Tuning the density of BAs (zinc blende) by pressure

Using UPET with PET-OMat-S, the search determines the pressure at which the density of BAs (zinc blende) equals 5.509 g/cm³, within a tolerance of 0.020 g/cm³. Runs are possible only at the following settings: 0, 3, 6 and 12 GPa.

Starting at 0 GPa, the workflow obtains 5.090 g/cm³. It is known that pressure raises the density. With the value so far too low, the workflow continues on the side this indicates and calculates 6 GPa, which yields 5.314 g/cm³. A linear estimate based on the last two runs gives about 11.2 GPa, and the run at the nearest available setting, 12 GPa, results in 5.513 g/cm³. This meets the target within the allowed tolerance, and the search ends with three runs in total.